Calculations with PBEsol, run in VASP 6.6.1, were set up to find the biaxial strain in the (0001) plane at which the basal-plane product of resistivity and mean free path of Ru (hcp) reached 5.01 ×10⁻¹⁶ Ω m², give or take 0.02 ×10⁻¹⁶ Ω m². Only a fixed set of settings was available for the simulations: -3, -2, -1 and 0 %.

The initial run was made at 0 % and gave 5.14 ×10⁻¹⁶ Ω m².

An extreme setting opened the search and produced a value above the target. The next step therefore went the only way left, to -1 %, where the result was 5.00 ×10⁻¹⁶ Ω m².

This result fell within the tolerance, so no further runs were needed. In all, the search took two runs.

The runs, interpolated, placed exactly 5.01 ×10⁻¹⁶ Ω m² near -0.93 %.